Finding a crystal with a chosen elastic constant C44 among crystals that contain boron

The task is to find, among 13 crystals that contain boron, a crystal whose elastic constant C44 is 112.6 GPa within 3.0 GPa. The calculations use SevenNet-l3i5+D3(BJ) in SevenNet. They are done one candidate at a time.

For each candidate, earlier calculations provide the volume per atom. These values are collected below.

```
candidate      structure  volume per atom (Å³)
BaGaBH2O3         P6_3/m                  12.3
Rb3Ta3B2O12        P-62m                  13.6
InBN2              P-4m2                  10.1
BAs          zinc blende                  13.6
InBPN                R3m                  14.0
LiPbBO4              I-4                  11.8
GaInB2N4           P-42m                   9.2
BaGaBCl2O3        P6_3/m                  16.8
GaCu2BSe4            I-4                  19.1
InCu2BSe4            I-4                  20.5
AlB5As6            P-6m2                  18.7
GaIn4BN6              P3                  13.0
AlCu2BSe4            I-4                  19.0
```

We know something from earlier results. In crystals that contain boron, the elastic constant C44 is mostly lower when the volume per atom is larger. The search uses this.

1. We start with AlCu2BSe4. The result is 32.1 GPa.
2. The last result is too low. So the next candidate has a smaller volume per atom: GaInB2N4, at 9.2 Å³. It gives 112.2 GPa.

This crystal is the one sought. The search took two runs.